## Crystals of space group P4/mmm: search by density

The task is to find, among 11 crystals of space group P4/mmm, one with a density within 0.5 g/cm³ of 2.9 g/cm³. Each candidate requires a separate PBEsol+D4 calculation in GPAW.

For every candidate the mean atomic mass is available in advance:

| candidate | mean atomic mass (u) |
|---|---|
| NiPt | 126.89 |
| MgSi | 26.20 |
| Ta2CN | 96.98 |
| CuCl2 | 44.82 |
| ZrTiN2 | 41.78 |
| Al3Cu | 36.12 |
| Al2Cu | 39.17 |
| NbRh | 97.91 |
| AlNi | 42.84 |
| CuAu | 130.26 |
| TaRu | 141.01 |

Among crystals of space group P4/mmm, a higher mean atomic mass has in earlier results mostly gone with a higher density. The choice of candidates follows this rule.

ZrTiN2 is calculated first. Its density is 6.6 g/cm³. The value is above the target, which calls for a lower mean atomic mass. MgSi, at 26.20 u, gives 2.6 g/cm³. This crystal is the one sought, and the search ends after two runs.